The question addressed here was at which pressure the density of Cu2Te (antifluorite) would equal 7.993 g/cm³ to within 0.040 g/cm³. It was answered with PET-OMat-S calculations in UPET. The grid of settings comprised 0, 3, 6 and 9 GPa only.

The initial setting was 0 GPa, giving 7.276 g/cm³.

The value obtained so far was too low. Since pressure raises the density, the next run used 3 GPa, which gave 7.556 g/cm³.

From the last two points, a linear estimate put the target at roughly 7.7 GPa. The closest setting, 9 GPa, was used next and gave 8.011 g/cm³.

The result met the target of 7.993 g/cm³ within the tolerance, so no further runs were made.

In the order of execution, the runs described in this section were as follows.

| pressure (GPa) | density (g/cm³) |
|---|---|
| 0 | 7.276 |
| 3 | 7.556 |
| 9 | 8.011 |